**Share of Nb replaced by Ti required for a given mean nearest-neighbour distance of ZrNb3B8 (P6/mmm)**

Target: a mean nearest-neighbour distance of 1.964 Å for ZrNb3B8 (P6/mmm), within 0.002 Å. Variable: share of Nb replaced by Ti. Method: r2SCAN in the unnamed plane-wave code. Runs are possible only at the following settings: 0, 33.3, 66.7 and 100 %.

A first calculation at 0 % gives 2.013 Å. The first run used the outermost setting and gave a value that is too high. Only settings on one side remain, so the next run uses 33.3 %. It gives 1.994 Å.

By a linear estimate through the last two points, the target lies at about 86 %. The next run uses 100 % and yields 1.964 Å. With this result inside the tolerance of the target, the search is complete.